# Substitution energy among zinc-doped crystals that contain tellurium

This entry searches 10 zinc-doped crystals that contain tellurium for a substitution energy of 0.35 eV, allowing a deviation of 0.04 eV. Each candidate is calculated separately with PET-OMat-S+D3(BJ) in UPET 0.3.1. For each of the candidates, the change in volume per atom is already known from previous calculations and is shown below.

<table>
<tr><th>candidate</th><th>crystal structure</th><th>defect</th><th>change in volume (%)</th></tr>
<tr><td>Ga3InTe4</td><td>P3m1</td><td>Zn-doped, cell of 32 atoms</td><td>-0.55</td></tr>
<tr><td>Ga4TeSe3</td><td>P3m1</td><td>Zn-doped, cell of 32 atoms</td><td>-0.44</td></tr>
<tr><td>Al2CdTe4</td><td>I-4</td><td>Zn-doped, cell of 35 atoms</td><td>-0.15</td></tr>
<tr><td>Sb2TeSeS</td><td>R3m</td><td>Zn-doped, cell of 35 atoms</td><td>-1.68</td></tr>
<tr><td>Ga4Te2SeS</td><td>P3m1</td><td>Zn-doped, cell of 32 atoms</td><td>-0.95</td></tr>
<tr><td>Al2TeSe</td><td>P3m1</td><td>Zn-doped, cell of 32 atoms</td><td>-0.42</td></tr>
<tr><td>BiSb3Te3Se3</td><td>R3m</td><td>Zn-doped, cell of 30 atoms</td><td>-1.79</td></tr>
<tr><td>Hg3TeS2</td><td>P3m1</td><td>Zn-doped, cell of 24 atoms</td><td>-2.23</td></tr>
<tr><td>Mg3Te2Se</td><td>Imm2</td><td>Zn-doped, cell of 30 atoms</td><td>-0.95</td></tr>
<tr><td>Ga2TeSe</td><td>P6_3mc</td><td>Zn-doped, cell of 32 atoms</td><td>-0.90</td></tr>
</table>

Within zinc-doped crystals that contain tellurium, earlier calculations show that a higher substitution energy mostly accompanies a larger change in volume per atom. Candidates are chosen with this in mind.

The first calculation concerns Zn-doped Ga4TeSe3, and the result is 0.46 eV. A smaller change in volume per atom is called for, as the last value was too high. For Zn-doped Ga3InTe4, with a change in volume per atom of -0.55 %, the calculation gives 0.34 eV. This crystal therefore meets the requirement, and the search ends.